The target is a volume per atom of 23.1 Å³ for Ga5BAs6 (P3m1), within 0.1 Å³. The setting to vary is biaxial strain in the (10-10) plane. Each run uses GFN1-xTB in tblite. The settings at which a calculation may be performed are restricted to -3, -1.5, 0, +1.5 and +3 %.

Start at 0 %. The result is 22.2 Å³. So far the result was too low. It is known that stretching a crystal usually gives it more volume. That pointed to +1.5 % as the next setting. The run gave 22.6 Å³. Draw a straight line through the last two results. It meets the target near +3.4 %. The closest setting is +3 %, which gives 23.0 Å³. This result is within the tolerance. In total the search used three runs.